Which of these 8 crystals that contain aluminium has a shear modulus of 51.7 GPa, within 1.0 GPa? We calculate the shear modulus for one candidate at a time, using PBEsol in VASP.

From earlier calculations we already know the formation energy of each candidate. Here they are:

```
candidate    structure  formation energy (eV/atom)
Li2AlAg          F-43m                       -0.25
AlGaIn2Sb4       I-42m                       -0.08
Al4Sb3As            Cm                       -0.17
GaAlP2           I-42d                       -0.49
AlGa3P4            R3m                       -0.45
TiAl             P-3m1                       -0.15
AlGa2In2Sb5        R3m                       -0.08
Sc2AlCo         P4/mmm                       -0.42
```

We can use a trend seen in earlier results for crystals that contain aluminium. Those with a higher formation energy mostly have a lower shear modulus, which tells us where to look.

1. For Sc2AlCo, the first one we try, the shear modulus is 48.6 GPa.
2. We are below the target, which points to a lower formation energy. The next candidate is AlGa3P4, with a formation energy of -0.45 eV/atom, and it gives 51.3 GPa.

We have found our crystal, so the search is finished.